Searching among films with (0001) faces for a given ionisation energy

The task: find which of 13 films with (0001) faces reaches an ionisation energy of 5.987 eV, within 0.200 eV, calculating one candidate at a time with PBE in SIESTA.

Known values of band gap from earlier calculations:

| candidate | crystal structure | film | band gap (eV) |
|---|---|---|---|
| Si3N4(0001) | P6_3/m | 5.9 Å | 2.179 |
| LuGa3O6(0001) | – | 9 Å, Lu at the surface | 2.159 |
| TiC(0001) | P6_3/mmc | 8.6 Å | 0.395 |
| Al2O3(0001) | R-3c | 8.7 Å | 4.852 |
| In2Se3(0001) | R-3c | 12.6 Å | 0.288 |
| SiO2(0001) | P3_221 | 5.5 Å | 3.438 |
| SrZnCdP2(0001) | – | 15 Å, Zn at the surface | 0.559 |
| Li3Sb(0001) | P6_3/mmc | 16.7 Å | 0.710 |
| GaInO3(0001) | R-3 | 4.8 Å | 1.291 |
| SrCd2P2(0001) | – | 15 Å, Cd at the surface | 0.794 |
| SrMgCdP2(0001) | – | 15 Å, Mg at the surface | 1.198 |
| SrCdPbP2(0001) | – | 15 Å, Pb at the surface | 0.382 |
| Ga2O3(0001) | R-3c | 9.1 Å | 2.613 |

Among films with (0001) faces, a larger band gap mostly goes with a higher ionisation energy, according to earlier results. The search uses this.

1. The search starts with Li3Sb(0001): 2.804 eV.
2. Too low. Moving to a larger band gap, the next candidate is Ga2O3(0001) (2.613 eV), which yields 6.822 eV.
3. Linear estimate from the last two results: a band gap of about 2.218 eV. Next is Si3N4(0001), nearest at 2.179 eV, giving 6.039 eV.

The search therefore ends here with the crystal sought.